**Identifying a crystal with a given band gap among crystals of space group C2**

Sequential PBEsol calculations in GPAW 26.7.0 are used to identify, among 13 crystals of space group C2, a crystal with a band gap of 1.1 eV within 0.1 eV. Previously calculated formation energies for all candidates are as follows.

| candidate | formation energy (eV/atom) |
|---|---|
| Cu4SiCS6 | -0.131 |
| In2Au2S3O3 | -0.518 |
| Ba4Si7Ge | -0.412 |
| NiCu | 0.035 |
| AlGa3Ag4S8 | -0.577 |
| AlGa3In2Sb2As4 | -0.193 |
| GaAg2BSe2S2 | -0.321 |
| Si6GeSn4C | 0.268 |
| Al2GaIn4As7 | -0.276 |
| YHf2InO7 | -2.999 |
| Ga2Cd2BiSbS8 | -0.420 |
| ZrTaSi2Ge2 | -0.531 |
| Tl3Cu5O4 | -0.400 |

The selection is guided by earlier results for crystals of space group C2: in these, the band gap mostly falls as the formation energy rises.

Starting with In2Au2S3O3, the band gap is 0.4 eV. The result is too low. Next is a crystal with a lower formation energy: AlGa3Ag4S8, with -0.577 eV/atom. It gives 1.1 eV. This crystal is therefore identified as the one sought, and no further candidates are examined.